**Finding a crystal with a wanted maximum zone-centre phonon frequency without LO shift among crystals of three elements**

I searched 10 crystals of three elements for a maximum zone-centre phonon frequency without LO shift of 894 cm⁻¹, allowing 20 cm⁻¹. The calculations were made with PBE in Quantum ESPRESSO 7.5, one candidate after another.

The table below lists the bulk modulus of each candidate, as known from earlier calculations.

| candidate | structure | bulk modulus (GPa) |
|---|---|---|
| MgGeN2 | R3m | 128.3 |
| CsSrF3 | cubic perovskite | 39.1 |
| Al4As3P | P-43m | 70.9 |
| Si4GeC5 | I-4m2 | 204.8 |
| CsHgF3 | cubic perovskite | 48.6 |
| B4PN3 | Cm | 276.9 |
| Ti2N2O | Cmc2_1 | 100.8 |
| ScBN2 | P4/mmm | 200.2 |
| CsTlBr2 | P-3m1 | 12.9 |
| LaOF | P4/nmm | 104.3 |

To choose the next candidate, I relied on earlier results for crystals of three elements: those with a higher bulk modulus mostly show a higher maximum zone-centre phonon frequency without LO shift.

1. I began with Ti2N2O, whose maximum zone-centre phonon frequency without LO shift came out as 848 cm⁻¹.
2. To bring the value up, the next crystal needed a higher bulk modulus. I took LaOF, with 104.3 GPa, and the result was 487 cm⁻¹.
3. Against the rule of thumb, LaOF took the value away from the target, which shows that the bulk modulus is not all that counts. The search continued from there. To bring the value up, the next crystal needed a higher bulk modulus. I took Si4GeC5, with 204.8 GPa, and the result was 899 cm⁻¹.

This crystal is therefore the one sought, found after three runs.